# Selecting a crystal with a set effective electron mass from crystals that contain tin

The search covers 9 crystals that contain tin and looks for an effective electron mass of 0.60 mₑ within 0.01 mₑ. Each candidate is calculated in turn with PBE in SIESTA. Structure relaxation was done separately, with PBEsol. Each candidate's minimum direct gap, as obtained in earlier calculations, is given here.

```json
[
  {"candidate": "LaNbSn2O6", "structure": "Fm-3m", "minimum direct gap (eV)": 1.267},
  {"candidate": "ZnSnO3", "structure": "C2/m", "minimum direct gap (eV)": 1.815},
  {"candidate": "BaSn2PbO6", "structure": "Amm2", "minimum direct gap (eV)": 1.500},
  {"candidate": "HfSn2Pb3O9", "structure": "Cmmm", "minimum direct gap (eV)": 2.688},
  {"candidate": "Mg2GeSnN4", "structure": "Pc", "minimum direct gap (eV)": 1.924},
  {"candidate": "SnSiO4", "structure": "C2/m", "minimum direct gap (eV)": 2.712},
  {"candidate": "CdSnO3", "structure": "R32", "minimum direct gap (eV)": 0.643},
  {"candidate": "Hf3SnO8", "structure": "Pmm2", "minimum direct gap (eV)": 2.815},
  {"candidate": "Ge3Sn3N8", "structure": "Pm", "minimum direct gap (eV)": 0.838}
]
```

The choice is guided by earlier results for crystals that contain tin: a larger minimum direct gap there mostly comes with a larger effective electron mass.

Ge3Sn3N8 comes first and gives 0.17 mₑ. Next, with a larger minimum direct gap: SnSiO4 (2.712 eV), giving 0.60 mₑ. This is the crystal being looked for. The search ends after two runs.